Screening of films that contain indium for a specified ionisation energy

Among 10 films that contain indium, a crystal with an ionisation energy of 5.659 eV, within 0.040 eV, was sought by calculating the ionisation energy of one candidate after another with r2SCAN in the unnamed code.

Values of the band gap from earlier calculations are available for all candidates and are given in the table.

```
candidate           crystal structure                   film  band gap (eV)
In2WO6(001)                  P4_2/mnm                  9.6 Å            2.0
YScInN3(010)                        –  7 Å, Y at the surface            1.6
Mg2InCuS4(100)                  I-42m                 11.2 Å            1.5
GaIn4P5(11-20)                    R3m                  4.1 Å            2.1
AlInO3(10-10)                P6_3/mmc                 11.3 Å            1.9
In6PN5(10-10)                    P31m                 16.4 Å            0.5
MgAlInO4(11-20)                   R3m                  5.0 Å            2.2
GaInSb2(11-20)                    R3m                  8.9 Å            0.9
Ga3InSb2As2(11-20)               P3m1                  6.4 Å            0.7
Al2In2P3N(11-20)                 P3m1                  5.8 Å            1.3
```

Earlier results for films that contain indium show that those with a larger band gap mostly have a higher ionisation energy, and this trend guided the choice. A calculation for YScInN3(010), the first candidate, yields 3.987 eV. This is too low, so a crystal with a larger band gap is taken next: MgAlInO4(11-20), with a band gap of 2.2 eV. It gives 5.794 eV. According to a linear estimate, the target corresponds to a band gap of about 2.2 eV. The candidate closest to this among those left is GaIn4P5(11-20) (2.1 eV), with a result of 5.677 eV. Its result meets the target of 5.659 eV within the tolerance, which identifies it as the crystal sought.